### Finding the biaxial strain in the (100) plane that gives SrCu2O2 (I4_1/amd) a target volume per atom

At which biaxial strain in the (100) plane does the volume per atom of SrCu2O2 (I4_1/amd) come to 14.713 Å³, within 0.030 Å³? Calculations with PBEsol in Quantum ESPRESSO 7.5 answer the question. The data set contains runs at -1.5, 0, +1.5 and +3 % only.

We start at 0 % and obtain 14.281 Å³.

The value so far is too low. Since stretching a crystal usually gives it more volume, the search moves to +3 %, which gives 14.699 Å³. This value falls within the tolerance of the target, so the search ends here after two runs.